The task: among 12 crystals of four elements, find one with a bulk modulus of 175.28 GPa, within 7.00 GPa. Each candidate is calculated in turn with MACE-MPA-0+D3(BJ) in MACE. From earlier calculations, we already have the mean nearest-neighbour distance for each candidate:

```
candidate    structure  mean nearest-neighbour distance (Å)
ScZnAlO4          Imma                                1.967
Nb2BiSbCl16         C2                                2.394
Cs2BiSbO4           P1                                2.284
Ca2TiSnO6       P4/mmm                                2.116
K2PtI2Br2         Cmmm                                2.770
Li4Sn2S5O           Cm                                2.240
Sc2CdSnO6        P-6m2                                2.062
BaSrHf2O6         Cmcm                                2.214
Sb3AsTe4Se2        R3m                                2.914
CsRb3As4O8          Pm                                2.056
Al2BSbAs2           Cm                                2.256
MgAg2GeS4         Aem2                                2.323
```

A rule from earlier results applies to crystals of four elements. Those with a larger mean nearest-neighbour distance mostly have a lower bulk modulus. So the mean nearest-neighbour distance guides the choice.

1. Candidate one is Li4Sn2S5O. Its calculated bulk modulus is 40.02 GPa.
2. That is too low. So a crystal with a smaller mean nearest-neighbour distance comes next: ScZnAlO4, whose mean nearest-neighbour distance is 1.967 Å. It gives 181.22 GPa.

This is within the tolerance. It is the crystal we were looking for.